The goal is a band gap of 2.359 eV for GaSe (single layer), within 0.040 eV, by adjusting the biaxial strain in its plane. The runs below were done with PBEsol in Quantum ESPRESSO 7.5. The set of settings is fixed at -2, -1, 0, +1 and +2 %, and runs outside that set are not possible.

At 0 % the result is 2.119 eV. That is too low, and from one run alone it is not clear which way to go, so a second run is made at +1 %. It gives 1.883 eV. Drawing a straight line through the last two points puts the target near -1.0 %. I used -1 %, the closest available setting, and got 2.357 eV. That counts as a match for the target, and the search is finished after three runs.